We determine the biaxial strain in the (0001) plane at which the density of TaN (WC type) reaches 15.088 g/cm³, within 0.050 g/cm³, using SevenNet-0 calculations in SevenNet. Calculations are available only at -1.5, 0, +1.5 and +3 %.

We begin at 0 %, which gives 14.787 g/cm³.

The value so far is too low. Since stretching a crystal usually lowers its density, the next run used -1.5 %, which gave 15.103 g/cm³.

The target of 15.088 g/cm³ is thus met within the tolerance, and the search stops here.